At which biaxial strain in the (001) plane does the density of HfTiPb2O6 (I4/m) reach 9.354 g/cm³, within 0.010 g/cm³? I answer this with PET-OMat-S calculations in UPET. The available settings are -2.25, -1.5, -0.75 and 0 %. I cannot run the calculation at any other value.

The first run, at -0.75 %, gives 9.275 g/cm³. So far the result has been too low. Stretching a crystal usually lowers its density, which is why I chose -2.25 % for the next run. The result was 9.437 g/cm³. From the last two runs, a linear estimate gives roughly -1.48 %. I use -1.5 %, as close as the settings allow, and get 9.357 g/cm³. That is within the tolerance, so the search stops here.